## CaGa4O7 (C2/c): choosing the share of Ga replaced by Al to obtain a given lattice parameter a

To find the share of Ga replaced by Al that brings the lattice parameter a of CaGa4O7 (C2/c) to 13.0981 Å within 0.0200 Å, a series of PBE calculations was run in CP2K. Calculations are, however, available only at 0, 25, 50, 87.5 and 100 %, so the answer must be drawn from these settings alone.

The first run, at 100 %, gives 13.0036 Å. At the extreme setting tried first, the value came out too low. This leaves only the settings on one side of it, and of these 87.5 % is the next to be tried, yielding 13.0591 Å.

The direction was correct and the distance insufficient. A run at 50 %, further along, gives 13.1474 Å. No setting meets the requirement. The target of 13.0981 Å lies between the results for 50 % and 87.5 %, which are neighbouring settings, but neither result is within the tolerance. The closer of the two is 87.5 %, with 13.0591 Å. Linear interpolation between them reaches the target at about 71 %.

The runs described above are listed in the table below, in the order in which they were carried out.

| share replaced (%) | a (Å) |
|---|---|
| 100 | 13.0036 |
| 87.5 | 13.0591 |
| 50 | 13.1474 |